Which share of F replaced by Cl gives Cs2SiF6 (Fm-3m) a band gap of 6.035 eV, to within 0.200 eV? Runs with HSE06@PBE in GPAW 26.7.0 settle the question. A separate r2SCAN relaxation fixed the crystal structures before this step. You can run the calculation only at 0, 33.3, 50, 83.3 and 100 %.

The first run, at 33.3 %, gives 6.991 eV. This lies too high. To learn which way the value moves, a second run at 0 % follows, giving 9.413 eV. From a linear estimate, the target lies at about 46 %. You run the nearest setting, 50 %, which gives 6.058 eV. That meets the target within the tolerance. The search ends here, after three runs.